Among 15 crystals of space group P1 that contain chlorine, a crystal with a density of 3.0 g/cm³, within 0.1 g/cm³, is sought. Calculations with PBE+D3(BJ) in VASP are carried out for one candidate after another. The candidates are listed below together with their known mean atomic mass.

| candidate | mean atomic mass (u) |
|---|---|
| Mg2Zn2Br3Cl5 | 49.69 |
| Zr2Br3Cl5 | 59.94 |
| ZrHfBr3Cl5 | 68.67 |
| SbI3Cl5F3 | 61.39 |
| SbI3Cl3F5 | 58.65 |
| Zr2Br5Cl3 | 68.83 |
| ZrHfBr2Cl6 | 64.22 |
| YTaBr5Cl3 | 77.57 |
| ZrHf2TiCl16 | 53.16 |
| TiBrCl3 | 46.82 |
| YTaBr3Cl5 | 68.68 |
| ZrBr3Cl | 73.28 |
| ZrHfBr6Cl2 | 82.00 |
| Ti2Br3Cl5 | 51.27 |
| Zr2Br7Cl | 77.72 |

For crystals of space group P1 that contain chlorine, earlier results indicate that the mean atomic mass and the density mostly rise together. Candidates were therefore chosen on this basis.

Mg2Zn2Br3Cl5 is calculated first. A density of 3.5 g/cm³ is obtained.

With the result too high, TiBrCl3 is taken next, as its mean atomic mass of 46.82 u is lower. It gives 3.0 g/cm³.

The target 3.0 g/cm³ is thereby met, so this crystal was taken as the one looked for.